Take CdPTe3 (C2/m). We change its biaxial strain in the (001) plane until the density is 5.84 g/cm³, within 0.01 g/cm³. The calculations are PBE+D3(BJ), done in VASP. There are runs at 0, +1.2, +2.4 and +3.6 %. Those are the only settings we can use.

We start at +3.6 %. The result is 5.55 g/cm³. The value came out too low. What we know is that stretching a crystal usually lowers its density. So +1.2 % is the sensible next step. It gives 5.74 g/cm³. Draw a straight line through the last two runs. It hits the target at about -0.1 %. The nearest setting we can use is 0 %, and it gives 5.84 g/cm³. This meets the target 5.84 g/cm³ within the tolerance. No more runs are needed.